We ask at which biaxial strain in the (001) plane the density of Ba2HfTiO6 (Pmm2) reaches 7.31 g/cm³, within 0.02 g/cm³, and answer this with calculations using PBEsol in the unnamed code. Only the settings -2, -1, 0, +1 and +2 % enter the calculations, so the answer must come from among them.

The first run, at -2 %, gives 7.47 g/cm³. The current result is too high, and stretching a crystal usually lowers its density. The next run therefore uses 0 % and yields 7.30 g/cm³. The value now falls within the tolerance, which ends the search after two runs. An interpolation between the runs locates exactly 7.31 g/cm³ near -0.12 %.